# Tuning the density of Ag (Pm-3m) by pressure

The aim was to find the pressure that brings the density of Ag (Pm-3m) to 9.26 g/cm³, within 0.01 g/cm³. I calculated it with PBEsol in the unnamed code. The answer has to come from runs at -2, -1, 0, 0.3, 0.7, 1.5, 3, 5 and 7.5 GPa, as I cannot run at any other setting.

I started at 5 GPa, which gives 9.72 g/cm³. The current value is too high. From physics, pressure raises the density. The next setting is therefore 0.7 GPa, and there the value is 9.33 g/cm³.

A straight line through the two latest runs points to about -0.07 GPa. The nearest available setting is 0 GPa, where I obtained 9.26 g/cm³. With this result the search is finished, after three runs in total.

All runs are collected in the following table in the order in which they were carried out.

| pressure (GPa) | density (g/cm³) |
|---|---|
| 5 | 9.72 |
| 0.7 | 9.33 |
| 0 | 9.26 |